Which of the palladium-doped crystals has the wanted change in volume per atom

Among 13 palladium-doped crystals, I looked for one with a change in volume per atom of 1.2 % to within 0.1 %, running PBE in the unnamed plane-wave code on one candidate after the other.

Here is the distance to the site's neighbours of each candidate, taken from earlier calculations:

| candidate | crystal structure | defect | mean distance to neighbours (Å) |
|---|---|---|---|
| YGa5Co | P4/mmm | Pd-doped, cell of 28 atoms | 2.5831 |
| Al3CoNiPt | C2/m | Pd-doped, cell of 24 atoms | 2.7486 |
| Al8CoCuRu2 | P4/mmm | Pd-doped, cell of 48 atoms | 2.5659 |
| Co4RuSi10 | Immm | Pd-doped, cell of 30 atoms | 2.4879 |
| In2Au | antifluorite | Pd-doped, cell of 24 atoms | 2.8193 |
| Pt | fcc | Pd-doped, cell of 27 atoms | 2.8012 |
| NiPtSi2 | Pmc2_1 | Pd-doped, cell of 32 atoms | 2.6212 |
| LuCu5 | F-43m | Pd-doped, cell of 24 atoms | 2.9422 |
| TaCo2Ir | P4/mmm | Pd-doped, cell of 32 atoms | 2.6622 |
| Zn2NiCu | Pmmm | Pd-doped, −2.4% biaxial strain in the (010) plane, cell of 32 atoms | 2.6456 |
| PtRu2 | Immm | Pd-doped, cell of 27 atoms | 2.7632 |
| V3Co2NiSi3 | P3m1 | Pd-doped, cell of 36 atoms | 2.4961 |
| Al2CoNi | Heusler | Pd-doped, cell of 32 atoms | 2.5677 |

Among palladium-doped crystals, a larger distance to the site's neighbours has mostly gone with a smaller change in volume per atom in earlier results, so the next candidate is chosen accordingly.

I started with Pd-doped Al2CoNi and got a change in volume per atom of 1.6 %.

Too high. The next candidate is Pd-doped NiPtSi2, whose distance to the site's neighbours is larger at 2.6212 Å, and it gives 1.4 %.

The straight line through the two most recent results crosses the target at a distance to the site's neighbours of about 2.6747 Å. Pd-doped TaCo2Ir, at 2.6622 Å, is the closest candidate left and gives 0.1 %.

Drawing a straight line through the last two results gives a distance to the site's neighbours of roughly 2.6275 Å. The closest remaining match is Pd-doped Zn2NiCu at 2.6456 Å, with a result of 1.2 %.

The value is acceptably close to 1.2 %, which makes this crystal the answer.